### Finding the strain along [1-100] under uniaxial stress that gives TiB2 (P6/mmm) a target uniaxial stress

We search for the strain along [1-100] under uniaxial stress that sets the uniaxial stress of TiB2 (P6/mmm) to −8.7 GPa within 2.0 GPa. Each run uses PBEsol in the unnamed plane-wave code. Calculations are available only at -2.4, -1.2, +1.2 and +2.4 %.

We begin with +2.4 %, which gives 14.8 GPa. The result to date is too high. The next step follows from the fact that more stretching needs more tensile stress. Setting +1.2 % gives 7.6 GPa. A linear estimate places the target near −1.5 %. The closest available setting is −1.2 %. The run gives −8.0 GPa. It matches −8.7 GPa within the tolerance. The search ends after three runs.

All runs are listed below in the order in which they were made.

| strain (%) | uniaxial stress (GPa) |
|---|---|
| 2.4 | 14.8 |
| 1.2 | 7.6 |
| −1.2 | −8.0 |